**Finding the pressure for a target density in FeNi5 (P-3m1)**

For FeNi5 (P-3m1), the pressure is varied until the density reaches 9.047 g/cm³, within 0.020 g/cm³. Each value comes from EAM in LAMMPS. Settings available for runs: 0, 2, 4, 6 and 8 GPa. Intermediate values are not covered.

The search begins at 0 GPa, with a result of 8.960 g/cm³. The current result is too low, and pressure raises the density. The search therefore moves to 2 GPa and obtains 9.049 g/cm³. This matches the target of 9.047 g/cm³ within tolerance. The search stops after two runs.